Searching crystals that contain hydrogen for a chosen density

To find which of 8 crystals that contain hydrogen reached a density of 2.871 g/cm³, within 0.100 g/cm³, candidates were calculated singly with r2SCAN in GPAW 26.7.0.

The known mean atomic mass of the candidates is shown in the following table.

```json
[
  {"candidate": "ZrH2", "structure": "fluorite", "mean atomic mass (u)": 31},
  {"candidate": "BaScGeH", "structure": "P-6m2", "mean atomic mass (u)": 64},
  {"candidate": "NaHF2", "structure": "R-3m", "mean atomic mass (u)": 15},
  {"candidate": "BeH2", "structure": "rutile", "mean atomic mass (u)": 4},
  {"candidate": "LiZnH2", "structure": "P4/mmm", "mean atomic mass (u)": 19},
  {"candidate": "RbNaH2", "structure": "P4/mmm", "mean atomic mass (u)": 28},
  {"candidate": "RbH", "structure": "rock salt", "mean atomic mass (u)": 43},
  {"candidate": "ZnInH3", "structure": "cubic perovskite", "mean atomic mass (u)": 37}
]
```

For crystals that contain hydrogen, earlier results suggested that a higher mean atomic mass usually meant a higher density, so the search followed that lead.

The search began with ZrH2, which gave 5.624 g/cm³. That was too high, so the next candidate had a lower mean atomic mass: BeH2, with 4 u. It gave 1.078 g/cm³. The last two points, on a straight line, placed the target at a mean atomic mass of about 15 u. Among those left, NaHF2 with 15 u came closest. Its result was 2.204 g/cm³. A linear estimate from the last two results pointed to a mean atomic mass of roughly 22 u. The closest candidate left was LiZnH2 (19 u), which gave 3.385 g/cm³. The search ended without a match. Judging by the results so far and the rule that had guided the search, the crystal we wanted should have had a mean atomic mass between 15 u and 19 u, yet none of the untried candidates fell in that range. The closest result, after four runs, was that of LiZnH2, at 3.385 g/cm³.